**Which pressure gives LiICl2 (R-3m) the wanted lattice parameter a**

Here is how I found the pressure at which LiICl2 (R-3m) has a lattice parameter a of 6.355 Å, to within 0.040 Å. All runs were done with PBE+D4 in CP2K. Bear in mind that the calculations can be set up at 0, 1.5, 3 and 4.5 GPa and at no other settings.

At 4.5 GPa, the first calculation came out at 5.985 Å. Since the value was too low and pressure usually shortens the lattice parameters, the sensible next step was 3 GPa. It gave 6.137 Å. A straight line through the last two runs reaches the target at about 0.8 GPa, and the nearest setting available is 1.5 GPa, which gave 6.349 Å. Since this lies within the tolerance, the search was complete after three runs.